**Share of Bi replaced by Sb as a means of adjusting the density of Bi2Te3 (R-3m)**

The question was at which share of Bi replaced by Sb the density of Bi2Te3 (R-3m) comes to 7.157 g/cm³, within 0.100 g/cm³. We answered it with LDA calculations in SIESTA 5.4.2. The accessible settings are restricted to 0, 12.5, 50, 87.5 and 100 %.

We started at 87.5 % and obtained 6.907 g/cm³. The result fell short of the target. A second run at 100 % was needed to see which way to move, and it gave 6.727 g/cm³. The last step went the wrong way, so the next run was at 50 %, on the other side. It gave 7.433 g/cm³. No available setting meets the tolerance. The results for 50 % and 87.5 %, two adjacent settings, lie on either side of 7.157 g/cm³. The better of these is 87.5 %, giving 6.907 g/cm³. Interpolating linearly between them, the target would be reached at about 70 %.